**Minimum direct gap across crystals that contain sulfur: locating a match**

Here 11 crystals that contain sulfur are searched for a minimum direct gap of 2.33 eV, within 0.06 eV. M06-SX runs in VASP take them one after another. Before these calculations, all structures had been relaxed with r2SCAN. Each candidate comes with a known mean atomic mass, as follows:

```
candidate   structure  mean atomic mass (u)
Ga4SeC2S          I-4                    52
ZnS          wurtzite                    49
Be2AlCuS4       I-42m                    30
Al2Ag2SeS3         C2                    56
Al4SeC2S          I-4                    30
Na2Al2SeS3         C2                    34
Be2InCuS4       I-42m                    41
Be2GaCuS4       I-42m                    35
PtS          P4_2/mmc                   114
Al2Au2SeS3         C2                    78
In4SeC2S          I-4                    74
```

For crystals that contain sulfur, a higher mean atomic mass has mostly come with a smaller minimum direct gap in earlier results, and the choice uses this. First up: In4SeC2S. Result: 1.41 eV. The last result is below the target, so the search moves to a lower mean atomic mass. Ga4SeC2S, with 52 u, gives 2.35 eV. That matches 2.33 eV within the tolerance, so this is the crystal.